### Which of the crystals of space group R3m reaches the wanted Young's modulus

This search goes through 12 crystals of space group R3m to find a Young's modulus of 90.2 GPa, within 10.0 GPa. One candidate is calculated at a time, using PET-OMat-S in UPET.

The mean nearest-neighbour distance of each candidate is known from earlier calculations:

\begin{tabular}{lr}
\hline
candidate & mean nearest-neighbour distance (Å) \\
\hline
NiCuTeSe & 2.55 \\
Ga2CS & 2.09 \\
TiVWC2 & 2.10 \\
Ti2Al2Cu & 2.72 \\
Li3Nb2Ir3B & 2.18 \\
GeS & 2.55 \\
ZnAlAsS & 2.38 \\
Zn2TeS & 2.44 \\
Ti2Si3C5 & 1.94 \\
Zr2Ti2VN5 & 2.17 \\
Hf6TaC4N3 & 2.27 \\
VSiC2 & 1.91 \\
\hline
\end{tabular}

In crystals of space group R3m, as earlier results show, the Young's modulus mostly falls as the mean nearest-neighbour distance rises: a larger mean nearest-neighbour distance goes with a lower Young's modulus. This guides the search. For a start, Ti2Al2Cu is taken. Its Young's modulus is 65.7 GPa. Too low. The search moves to a smaller mean nearest-neighbour distance and takes GeS (2.55 Å). Its result is 57.0 GPa. For GeS the value went the wrong way, contrary to the rule of thumb. The mean nearest-neighbour distance alone does not decide the outcome, and the search continues. Since the value is too low, Zn2TeS is chosen next for its smaller mean nearest-neighbour distance, 2.44 Å. It gives 59.7 GPa. The result is below the target. A crystal with a smaller mean nearest-neighbour distance is next, ZnAlAsS at 2.38 Å, and it gives 90.9 GPa. That matches the target of 90.2 GPa, so this is the crystal sought. The search stops here.